This entry records a search among 10 crystals of space group I4/mmm for a volume per atom of 15.90 Å³, within 0.30 Å³. I run EAM in LAMMPS for one candidate at a time.

I already have the mean atomic mass for all candidates, as follows.

```
candidate,mean atomic mass (u)
Ti3Cu4,56.8
Ta4Ag,166.3
TaPd8,114.7
Al3Cu,36.1
AuPd,151.7
AuPt3,195.6
Cu2Pb,111.4
Au8Pt,196.8
Co,58.9
Fe3Ni2,57.0
```

For crystals of space group I4/mmm, earlier results suggest that the volume per atom is mostly larger when the mean atomic mass is higher. I pick the next candidate with this in mind.

I start with TaPd8, which gives 15.15 Å³.

That is too low, so I take a crystal with a higher mean atomic mass: AuPd, with 151.7 u. It gives 15.84 Å³.

This is the crystal I was looking for.